# Setting the pressure to reach a chosen mean nearest-neighbour distance in NaTaN2 (R-3m)

For NaTaN2 (R-3m), we search for the pressure that brings the mean nearest-neighbour distance to 2.1840 Å. A result within 0.0020 Å counts as a match. The method is r2SCAN, and the program is VASP 6.6.1. The runs are limited to 0, 2.5, 5, 7.5 and 10 GPa.

The first run is at 0 GPa. It gives 2.2045 Å.
The value so far is too high. We know that pressure usually brings the atoms closer together. So the next run used 2.5 GPa. It gave 2.1943 Å.
A linear estimate from the last two runs gives about 5.0 GPa. The closest setting we have is 5 GPa. The run there gives 2.1850 Å.
This is within the tolerance, and the search is finished.